# Matching an ionisation energy within films with (110) faces

We search 15 films with (110) faces for an ionisation energy of 5.3 eV within 0.1 eV, running PBEsol in GPAW for one candidate after another.

For each candidate, the band gap is already known from previous calculations:

| candidate | crystal structure | film | band gap (eV) |
|---|---|---|---|
| CuI(110) | zinc blende | 4.2 Å | 1.946 |
| In5Sb2As3(110) | – | 11 Å, Sb at the surface | 0.401 |
| RbAuO(110) | I4/mmm | 20.9 Å | 1.440 |
| SiCO4(110) | C222_1 | 4.4 Å | 6.236 |
| HfTiSe4(110) | I4_1/amd | 6.2 Å | 0.894 |
| CdSnAs2(110) | I-42d | 8.7 Å | 0.585 |
| AlSb(110) | zinc blende | 10.9 Å | 0.448 |
| CaYAsS(110) | P4/mmm | 5.7 Å | 0.687 |
| Cs2InAgF6(110) | Fm-3m | 12.7 Å | 2.064 |
| SiC(110) | zinc blende | 4.6 Å, H-capped | 2.542 |
| CdTe(110) | zinc blende | 13.9 Å | 1.220 |
| YAl2N3(110) | Cmc2_1 | 15.0 Å | 2.170 |
| CaCl2(110) | fluorite | 9.4 Å | 4.559 |
| LiCl(110) | rock salt | 12.6 Å | 5.117 |
| Mg5Zn5Te6Se4(110) | – | 11 Å, Se at the surface | 1.711 |

In earlier results for films with (110) faces, the ionisation energy is mostly higher where the band gap is larger. The search relies on this within these crystals.

First, In5Sb2As3(110) is calculated, giving an ionisation energy of 4.5 eV. Since the value is too low, we choose RbAuO(110), whose band gap is larger at 1.440 eV. The result is 3.3 eV. This runs against the rule of thumb. The result for RbAuO(110) lies further from the target, so the band gap does not tell the whole story. Since the value is too low, we choose CaCl2(110), whose band gap is larger at 4.559 eV. The result is 6.3 eV. The result is above the target. We move to a smaller band gap and try SiC(110) (2.542 eV), which gives 5.2 eV. This crystal matches the target of 5.3 eV, and the search ends after four runs.